We calculate the minimum optical phonon frequency of 16 crystals of space group Cm one by one with PET-OMat-S in UPET 0.3.1 until one lands within 6.0 cm⁻¹ of 302.8 cm⁻¹.

Earlier calculations supply the bulk modulus for every candidate. The table collects these values.

| candidate | bulk modulus (GPa) |
|---|---|
| Si4Ge5Pb | 60.93 |
| In4AuSb5 | 39.10 |
| Hg5SeS4 | 47.38 |
| Co2Ni | 174.09 |
| GaIn3Bi2Sb2 | 33.22 |
| CuAu2Sn3 | 74.88 |
| TaNb2Co3 | 186.19 |
| Zn2Cd3HgS6 | 56.11 |
| Si2GeSn5 | 43.75 |
| SiC11 | 352.42 |
| MgZnCd2Te4 | 35.99 |
| Mg5SeS4 | 52.24 |
| Al3In3As4P2 | 60.46 |
| VMoH | 207.39 |
| Sc3AlGaN5 | 189.90 |
| Al3Cu3Ru4 | 173.18 |

The choice draws on earlier results for crystals of space group Cm: where the bulk modulus is higher, the minimum optical phonon frequency is mostly higher as well.

First, Al3Cu3Ru4 yields 63.2 cm⁻¹. The result falls short of the target. We move to a higher bulk modulus and take SiC11 (352.42 GPa), which yields 306.0 cm⁻¹. This crystal satisfies the target of 302.8 cm⁻¹ within the tolerance, and the search closes after two runs.